Tuning the transverse strain of Mg3ZnO4 (R-3m) by strain along [11-20] under uniaxial stress

At which strain along [11-20] under uniaxial stress does the transverse strain of Mg3ZnO4 (R-3m) reach 0.124 %, within 0.020 %? Calculations with PBE in the unnamed plane-wave code answer the question. Calculations are available only at -1, -0.5, +0.5 and +1 %.

The calculation at -1 %, the first in the series, gives 0.228 %. So far the value is too high. It is known that a crystal that is stretched in one direction usually shrinks across it, and this points to +0.5 % as the next setting. The calculation there gives -0.111 %.

Drawing a straight line through the last two results puts the target near -0.54 %. The run is made at -0.5 %, the nearest available setting, and gives 0.113 %. The target is reached within the tolerance, and the search finishes here.